## Finding the biaxial strain in the (0001) plane that gives Zr5C2N3 (R-3m) a target density

Problem: find the biaxial strain in the (0001) plane for which the density of Zr5C2N3 (R-3m) is 7.15 g/cm³, within 0.02 g/cm³. Method: calculations with PBEsol, carried out in Quantum ESPRESSO 7.5. Only the settings -2.4, -1.2, 0, +1.2 and +2.4 % are available for the runs, so the answer has to be one of these.

The first run, at 0 %, gives 7.11 g/cm³. The value so far is too low. Since stretching a crystal usually lowers its density, the next setting to try is −2.4 %, which gives 7.34 g/cm³. With the target somewhere between the results at −2.4 % and 0 %, the next setting is −1.2 %, lying between them. This gives 7.23 g/cm³. Since −1.2 % and 0 % are neighbouring settings whose results enclose the target of 7.15 g/cm³, and neither result falls within the tolerance, no available setting meets the target. We report 0 %, which comes closest with 7.11 g/cm³. A straight line between the two results puts the target at about −0.4 %.

For reference, all runs from this solution are collected here in the order they were carried out.

| strain (%) | density (g/cm³) |
|---|---|
| 0 | 7.11 |
| −2.4 | 7.34 |
| −1.2 | 7.23 |